At which biaxial strain in the (10-10) plane does the volume per atom of CdZnS2 (R3m) reach 21.597 Å³, within 0.020 Å³? This is answered here by calculations with PBEsol in VASP. For reference, the available settings are -1.5, -1, -0.5 and 0 %, and no others.

A first run is made at 0 %. The result is 21.921 Å³. It is known that stretching a crystal usually gives it more volume. With the current value too high, the next setting to try is -1 %, which yields 21.708 Å³.

A linear estimate based on the two most recent runs points to about -1.52 %. Running at the nearest setting, -1.5 %, gives 21.601 Å³. The result meets the target within the tolerance, which ends the search after three runs.